For SiO2 (C222_1), we look for the biaxial strain in the (001) plane at which the volume per atom equals 14.96 Å³ within 0.06 Å³. Each run uses PBEsol in Quantum ESPRESSO. The calculations cover only the settings -2, -1, 0, +1 and +2 %.

A first calculation at 0 % returns 15.25 Å³. The value so far is too high. Since stretching a crystal usually gives it more volume, the next run moves to -2 %, which gives 14.65 Å³. A straight line through the two latest runs meets the target near -1.0 %. The closest setting on offer is -1 %. It returns 14.95 Å³. This meets the target 14.96 Å³ within the tolerance and ends the search after three runs.

The table that follows records each of these runs, arranged in the order in which they took place.

| strain (%) | volume per atom (Å³) |
|---|---|
| 0 | 15.25 |
| -2 | 14.65 |
| -1 | 14.95 |